The question here is which biaxial strain in the (001) plane gives C (diamond) an in-plane stress of -20.98 GPa, within 2.00 GPa. I calculated it with GFN1-xTB in tblite. I have -1.6, -0.8, +0.8 and +1.6 % to choose from when setting up runs, and nothing in between.

I started at +0.8 %, which gives 9.35 GPa. The result so far is too high. Since more stretching needs more tensile stress, I moved to -1.6 %, which gives -20.28 GPa. This meets the target of -20.98 GPa within the tolerance, and I stopped after two runs.